## Searching among crystals that contain tantalum for a target formation energy

We want a crystal with a formation energy of −2.9597 eV/atom, within 0.1000 eV/atom, from a list of 12 crystals that contain tantalum. Method: PBE, program: GPAW 26.7.0, one candidate per run.

The table below gives the mean nearest-neighbour distance of each candidate, taken from earlier calculations.

| candidate | structure | mean nearest-neighbour distance (Å) |
|---|---|---|
| TaNb3Bi4 | C2 | 2.8827 |
| TaNbWC3 | Imm2 | 2.2097 |
| Ta2Te5 | I4/mmm | 2.6448 |
| TaW3 | Cmmm | 2.7504 |
| Ta3NbP4 | Pmm2 | 2.5427 |
| Ta2NbCo9 | P-3m1 | 2.5704 |
| TaInS2 | P-6m2 | 2.5854 |
| Ba3SrTaNbO9 | P3m1 | 2.1812 |
| TaWSiGe | Pmm2 | 2.5895 |
| TaCu | P4/mmm | 2.7699 |
| TaNbMo | I4mm | 2.7814 |
| Ba2TaAlO6 | Fm-3m | 2.1716 |

In earlier results for crystals that contain tantalum, those with a larger mean nearest-neighbour distance mostly showed a higher formation energy. So we lean on the mean nearest-neighbour distance when choosing. We started with TaNb3Bi4. Its formation energy comes out at 0.3381 eV/atom. Too high, so we chose Ba2TaAlO6, with a smaller mean nearest-neighbour distance of 2.1716 Å. It gives −2.9582 eV/atom. That matches −2.9597 eV/atom within the tolerance, so this is our crystal.